The question is which of 13 crystals that contain tantalum has a formation energy of −1.2436 eV/atom, within 0.1000 eV/atom. The formation energy is calculated with MACE-MPA-0 in MACE, one candidate at a time. Earlier calculations give the mean nearest-neighbour distance for every candidate. They are listed here.

```
candidate   structure  mean nearest-neighbour distance (Å)
TaVGe2           R-3m                                2.524
Li2TaSbO6          R3                                1.988
Li16Ta2P8O        R-3                                2.346
Ta3SbO10         P4mm                                1.913
Ta2Nb3N5         Immm                                2.189
TaVMo            P3m1                                2.706
K2TaNbO6        Fm-3m                                2.185
Ta3Mo2           Fmmm                                2.738
RbTaO3            R3m                                2.123
TaC             P-62m                                2.146
TaSbS5           I4mm                                2.400
ZrTaSiGe         Pmmm                                2.675
TaNiWMo         F-43m                                2.701
```

Candidates are chosen with one trend in mind. In earlier results for crystals that contain tantalum, those with a larger mean nearest-neighbour distance mostly show a higher formation energy.

1. First, Ta2Nb3N5 is calculated. It gives −0.9408 eV/atom.
2. This lies above the target. Next is RbTaO3, whose mean nearest-neighbour distance is smaller, at 2.123 Å. Its result is −2.7178 eV/atom.
3. The last two results, joined by a straight line, suggest a mean nearest-neighbour distance of about 2.178 Å. K2TaNbO6 is nearest among those left, at 2.185 Å. It gives −2.7056 eV/atom.

The search ends here without a match. Based on the results so far and the rule that guided the search, the wanted crystal should have a mean nearest-neighbour distance between 2.185 Å and 2.189 Å. None of the untried candidates falls in that range. The closest result was that of Ta2Nb3N5, at −0.9408 eV/atom.